The aim is to find which of 11 crystals that contain zinc has a mean nearest-neighbour distance of 2.50 Å, within 0.02 Å. The mean nearest-neighbour distance is calculated for one candidate at a time with r2SCAN in the unnamed code. Each candidate's mean atomic mass is known in advance and is given in the following table.

```
candidate       structure  mean atomic mass (u)
Zn6TeSe3S2             P2                    68
ZnCdSe2            Pmn2_1                    84
ZnSnO3               Pnma                    46
Zn2GePbP4             I-4                    67
ZnCd8Hg3Se10S2         P1                   101
ZnAl3GaCdO8           R3m                    33
MgZnO2                 Cm                    30
Zn2Ni5Cu           I4/mmm                    61
MgZn3Te4             P3m1                    91
Zn4Ni2PdPt           Pmmm                    85
Zn2SiGeAs4            I-4                    66
```

Earlier results for crystals that contain zinc show that those with a higher mean atomic mass mostly have a larger mean nearest-neighbour distance. This was used to guide the choice of the next candidate.

Zn4Ni2PdPt is calculated first, with a result of 2.55 Å.

Too high, so a crystal with a lower mean atomic mass is tried: Zn6TeSe3S2, at 68 u, which gives 2.44 Å.

From a straight line through the last two results, the target should lie at a mean atomic mass of about 77 u. ZnCdSe2, at 84 u, is the nearest of those left and gives 2.50 Å.

This is within the tolerance, and the search ended after three runs with this crystal.